For W2TeSe3 (single layer), the biaxial strain in its plane is adjusted until the mean nearest-neighbour distance comes to 2.577 Å, within 0.001 Å. The mean nearest-neighbour distance is calculated with r2SCAN+SOC in VASP 6.6.1. Runs are available only at 0, +0.8, +1.6 and +3.2 %.

Run one is at +3.2 % and gives 2.589 Å. The last result was too high. The next setting was chosen on the side indicated by a known effect. That effect is that stretching a crystal usually moves its atoms apart. With +0.8 %, the value is 2.572 Å.

A straight line through the last two results meets the target near +1.51 %. The run at +1.6 % gives 2.577 Å. This value lies close enough to the target of 2.577 Å. The search is complete.